# Matching a required maximum zone-centre phonon frequency without LO shift within crystals that contain indium

We search 13 crystals that contain indium for a maximum zone-centre phonon frequency without LO shift of 218.21 cm⁻¹ within 20.00 cm⁻¹, running MACE-MPA-0 in MACE on one candidate after another. The mean atomic mass is known beforehand for each candidate:

```json
[
  {"candidate": "In2Cd3Pt3", "structure": "Pmm2", "mean atomic mass (u)": 144.01},
  {"candidate": "GaInS2", "structure": "R3m", "mean atomic mass (u)": 62.17},
  {"candidate": "CaZrIn2O6", "structure": "R32", "mean atomic mass (u)": 45.69},
  {"candidate": "Y2Sc2AlInP6", "structure": "P2/m", "mean atomic mass (u)": 49.61},
  {"candidate": "GaInCdS4", "structure": "P222", "mean atomic mass (u)": 60.74},
  {"candidate": "InBi3Se2O4", "structure": "Amm2", "mean atomic mass (u)": 96.37},
  {"candidate": "Ga3In4BN8", "structure": "Pm", "mean atomic mass (u)": 49.46},
  {"candidate": "Sc4AlIn3N8", "structure": "Pm", "mean atomic mass (u)": 41.46},
  {"candidate": "Sc3In2N5", "structure": "Immm", "mean atomic mass (u)": 43.45},
  {"candidate": "In3Ni2Cu", "structure": "Cmmm", "mean atomic mass (u)": 87.57},
  {"candidate": "Y6ScInN8", "structure": "P2/m", "mean atomic mass (u)": 50.33},
  {"candidate": "Sc5InN6", "structure": "P-6m2", "mean atomic mass (u)": 35.30},
  {"candidate": "AlInAs2", "structure": "P-3m1", "mean atomic mass (u)": 72.91}
]
```

Among crystals that contain indium, those with a higher mean atomic mass mostly have a lower maximum zone-centre phonon frequency without LO shift, according to earlier results. We use this to choose the next candidate. The first calculation, for Sc3In2N5, returns a maximum zone-centre phonon frequency without LO shift of 580.66 cm⁻¹. That is too high, so the next candidate has a higher mean atomic mass: In3Ni2Cu, at 87.57 u. It gives 215.62 cm⁻¹. That result matches the target within the tolerance, and this crystal is the one the search looks for.